Suppose we need the band gap of SiO2 (Pna2_1) to be 7.305 eV, within 0.008 eV. We find the strain along [001] under uniaxial stress that achieves this by calculating with HSE06@PBE in GPAW at one setting after another. Keep in mind that a different method, PBE, was used to relax the crystal structures before these calculations were done. Runs were not possible at arbitrary settings. We could use -3, -1.5, 0, +1.5 and +3 % and no others.

A first run at 0 % returns 7.433 eV.

That is higher than we want. One run alone does not show which way the setting should change, so a second run follows at -3 %, giving 7.454 eV.

The change went in the wrong direction, so the next run is at +1.5 %, on the opposite side, giving 7.375 eV.

We moved in the right direction but stopped short of the target. Going on to +3 % gives 7.303 eV.

This meets the target: at +3 %, the value is 7.303 eV. The search took four runs.